**Which pressure gives WMoO6 (Imma) the right density**

The question here is at which pressure the density of WMoO6 (Imma) reaches 5.75 g/cm³, within 0.01 g/cm³. We'll answer it with PBEsol calculations in VASP. We can only run it at 0, 1.5, 3 and 4.5 GPa, so those are the settings to pick from.

Starting at 0 GPa, we get 5.59 g/cm³. So far the result is too low. The physics helps here: pressure raises the density. Following that, we pick 1.5 GPa, which comes out at 5.65 g/cm³. From a straight line through the last two runs, the target should be around 4.0 GPa. We run at 4.5 GPa, the nearest available setting, and get 5.75 g/cm³. So we're within the tolerance, and that ends the search.